### Which of the crystals of two elements reaches a chosen density of states near the Fermi level

Which of 14 crystals of two elements has a density of states near the Fermi level of 0.20 states/eV per atom, within 0.05 states/eV per atom? We calculate the density of states near the Fermi level with RPBE in SIESTA, one candidate at a time. The geometries rest on PBEsol, with which we relax each crystal before the calculations reported here.

Before any calculation, we have the mean atomic mass of every candidate, as follows.

```
candidate           mean atomic mass (u)
NiSi2 (P-3m1)                         38
Nb3Pb (Pm-3n)                        121
Al3Cu4 (R-3m)                         48
NiS (R3m)                             45
Al2Ni (P-3m1)                         38
TaC (WC type)                         96
CdPt3 (Cu3Au type)                   174
PtSi (Pnma)                          112
WAs (wurtzite)                       129
MoN (NiAs type)                       55
NbMo5 (Cmmm)                          95
Li3Ga2 (R-3m)                         32
TaW (Cmmm)                           182
ZrNb3 (Cmmm)                          92
```

Within crystals of two elements, a crystal with a higher mean atomic mass mostly also has a higher density of states near the Fermi level, according to earlier results. The choice of the next candidate rests on this.

1. We begin with WAs, which gives 0.96 states/eV per atom.
2. This result is too high, so we turn to a crystal with a lower mean atomic mass: NiSi2, whose mean atomic mass is 38 u. It gives 0.29 states/eV per atom.
3. Since the result exceeds the target, the next candidate has a lower mean atomic mass. We take Li3Ga2 (32 u) and find 0.18 states/eV per atom.

This crystal matches the target 0.20 states/eV per atom and ends the search after three runs.